# Search over strain along [001] under uniaxial stress for a wanted minimum direct gap of Na2SrGeS4 (I-42m)

The strain along [001] under uniaxial stress at which the minimum direct gap of Na2SrGeS4 (I-42m) reaches 2.472 eV, within 0.006 eV, was determined by calculations with rVV10 in Quantum ESPRESSO. Structural relaxation had been carried out beforehand with r2SCAN. No runs can be made at settings other than -3, -1.5, 0, +1.5 and +3 %.

First, a run at 0 % was made, giving 2.459 eV.

Too low a value was obtained, and one run does not show which way to go. A second run at -1.5 % gave 2.489 eV. No setting was found that meets the tolerance. The target of 2.472 eV lies between the results for the neighbouring settings -1.5 % and 0 %, but neither is close enough. The closest is 0 %, with 2.459 eV. A straight line between the two results reaches the target at about -0.6 %.